The question was which of 12 crystals of space group C2/m had a band gap of 1.1 eV, within 0.1 eV. We calculated the band gap one candidate at a time, with LDA in CP2K.

The table shows the formation energy of the candidates, as found in earlier calculations.

```
candidate     formation energy (eV/atom)
GeSeS                              -0.25
AlBN2                              -1.13
ScAl2Ga2N5                         -1.24
Y2ScGaN4                           -1.66
MgCdCl4                            -1.63
La2AlGaO6                          -3.32
GaCuI4                             -0.62
Ge3Sb2Te3Se3                       -0.08
TiSnSe2S2                          -0.80
CdSn3O4                            -1.18
SiGeSn                              0.07
CdSe3N                              0.23
```

The choice followed earlier results for crystals of space group C2/m. In these, the band gap was mostly smaller where the formation energy was higher.

1. The first candidate was TiSnSe2S2. Its band gap came out as 0.0 eV.
2. This was too low. We picked MgCdCl4, with a lower formation energy of -1.63 eV/atom. The result was 3.6 eV.
3. A linear estimate placed the target at a formation energy of about -1.05 eV/atom. Among the remaining crystals, AlBN2 was closest at -1.13 eV/atom. It came out at 3.1 eV.

The search ended without a match. The results so far and the search rule put the wanted formation energy between -1.13 eV/atom and -0.80 eV/atom. No untried candidate lay in that range. The closest result was that of TiSnSe2S2, at 0.0 eV.